# Target minimum direct gap within a set of crystals of three elements

We look for a crystal among 10 crystals of three elements with a minimum direct gap of 3.59 eV, to within 0.20 eV. Each run covers one candidate, with HSE06@PBE in GPAW 26.7.0. The crystal structures were relaxed beforehand with PBE. The mean atomic mass of each candidate is already known:

```
candidate                 mean atomic mass (u)
ZrHfO4 (P4/mmm)                           55.6
NaAlO2 (Pna2_1)                           20.5
YAlO3 (cubic perovskite)                  32.8
MgCd3S4 (Amm2)                            61.2
Li4HN (I4_1/a)                             7.1
TaBiO4 (Cmmm)                             75.7
Na3TaSe4 (I-43m)                          70.7
KAuTe5 (Ibam)                            124.9
Mg2SiO4 (I4/mmm)                          20.1
Al6PN5 (Cm)                               21.9
```

In earlier results for crystals of three elements, the minimum direct gap is mostly smaller where the mean atomic mass is higher. This is used to pick candidates.

Run 1, Al6PN5: 1.58 eV. The result is below the target, so the next candidate has a lower mean atomic mass. Li4HN, at 7.1 u, gives 3.46 eV. That matches the target of 3.59 eV, so this crystal is the one sought. The search ends after two runs.